## Identifying a crystal with the target transverse speed of sound among crystals of space group P4/nmm

Among 15 crystals of space group P4/nmm, we look for one with a transverse speed of sound of 2.04 km/s within 0.07 km/s, calculating candidates one at a time with PET-OMat-S in UPET. From earlier calculations, the candidates have the following volumes per atom.

```
candidate	volume per atom (Å³)
NbMo	16.945
TaNb	18.273
Ti2CoCu	13.860
TiCuMo	14.663
MgCr4Ga	13.540
ThAs2	24.271
GaIrRe6	15.055
ZnCr4Ga	12.822
ThBi2	32.549
TaNbN	13.364
TaRuN	12.181
ThSb2	29.866
ScHfSn	23.428
NaZnGe	21.135
SrClF	20.450
```

For crystals of space group P4/nmm, earlier results indicate that the transverse speed of sound is mostly lower where the volume per atom is larger. This guides the choice.

First, ZnCr4Ga is calculated, giving 3.10 km/s. This is too high, so a crystal with a larger volume per atom follows: ScHfSn (23.428 Å³), which gives 2.03 km/s. It is thus the crystal sought, identified after two runs.